Which of 16 crystals that contain lutetium has a band gap of 3.23 eV, within 0.20 eV? To answer this, we calculate the band gap of one candidate after another with r2SCAN+rVV10 in VASP 6.6.1. The crystal structures used here had previously been relaxed with PBEsol. Each candidate's mean atomic mass is known already, and the table below lists it.

```
candidate    structure  mean atomic mass (u)
LuGa2BiO6        P-3m1                 61.94
LuYAl2O6          P3m1                 41.38
Lu4Ag2AuIr        R-3m                163.10
LuTl3       Cu3Au type                197.03
Lu2GaPt8Sb         R3m                175.17
LuMg6Hf          P-6m2                 62.41
LuScGa2O6        P-3m1                 45.54
LuScO3            P3m1                 53.58
LuNbSi2O8        I-4m2                 37.67
LuYAl2O6        P4/mmm                 41.38
LuYO3              R32                 62.37
Lu2ScAlO6         I4/m                 51.79
LuF3             P-3c1                 57.99
LuVO3             Imma                 54.78
Lu3YMg2             C2                110.40
LuGa2InO6        P-3m1                 52.52
```

The choice is guided by a tendency seen in earlier results for crystals that contain lutetium: a higher mean atomic mass mostly goes with a smaller band gap.

1. We begin with LuMg6Hf, for which the calculation gives 0.00 eV.
2. Too low a value calls for a lower mean atomic mass. The next candidate is LuNbSi2O8, at 37.67 u, and it yields 3.27 eV.

This crystal is therefore the one sought, and the search ends here.